# Finding the number of layers that gives ZrS2 (CdI2 type) the wanted electron affinity

This search looks for the number of layers that gives ZrS2 (CdI2 type) an electron affinity of 5.554 eV, within 0.005 eV. All runs use LDA in SIESTA 5.4.2. We relaxed the structures with PBE+D3(BJ) first and then ran the calculations on them. Runs can only be done at the following settings: 1, 2, 3 and 4 layers.

We start at 3 layers and get 5.537 eV. That is too low, and from one run we cannot tell which way to go, so the second run is at 4 layers. It gives 5.554 eV. That lands within the tolerance, so we are done after two runs.